Screening crystals that contain tungsten for a chosen formation energy

Out of 14 crystals that contain tungsten, we wanted the one whose formation energy is -0.109 eV/atom, give or take 0.020 eV/atom. Each candidate was calculated in turn with PBEsol, using GPAW. Here is the mean nearest-neighbour distance of each candidate, taken from earlier calculations:

\begin{tabular}{lrr}
\hline
candidate & structure & mean nearest-neighbour distance (Å) \\
\hline
TiWO4 & Cmmm & 1.97 \\
WSiAs & P4/nmm & 2.56 \\
TaWC2 & Imm2 & 2.19 \\
Ti3WSi2Ge2 & Pm & 2.63 \\
Ta2Nb3WC6 & C2/m & 2.20 \\
WSiGe & P4/nmm & 2.60 \\
Mn2AlW & Heusler & 2.53 \\
WSnTe2Se2 & P-1 & 2.63 \\
TaW & Cmme & 2.73 \\
Nb2W2CN & P4mm & 2.15 \\
TaW2Mo3 & Pm & 2.71 \\
W3MoN4 & P-6m2 & 2.17 \\
W2As3 & C2/m & 2.52 \\
TaNb2W3C5 & Cm & 2.11 \\
\hline
\end{tabular}

The choice is guided by earlier results for crystals that contain tungsten: in those, a larger mean nearest-neighbour distance mostly came with a higher formation energy.

For the first run I took Nb2W2CN, and the result is -0.626 eV/atom.

That is too low, so the next candidate should have a larger mean nearest-neighbour distance: W2As3, with a mean nearest-neighbour distance of 2.52 Å. It gives -0.121 eV/atom.

This crystal is the answer, since its result is within the tolerance of the target.